### Finding the share of In replaced by Al that gives GaInAs2 (R3m) a set mean nearest-neighbour distance

Find, with PBEsol in GPAW 26.7.0, the share of In replaced by Al that gives GaInAs2 (R3m) a mean nearest-neighbour distance of 2.5061 Å within 0.0020 Å. Runs are possible only at 0, 33.3, 66.7 and 100 %.

First, at 66.7 %, the result is 2.4695 Å.

Too low, so a probe at 0 % follows and gives 2.5064 Å.

The result is close enough to 2.5061 Å, so the search is complete after two runs.

Exactly 2.5061 Å would need about 0.5 %, by interpolation between runs.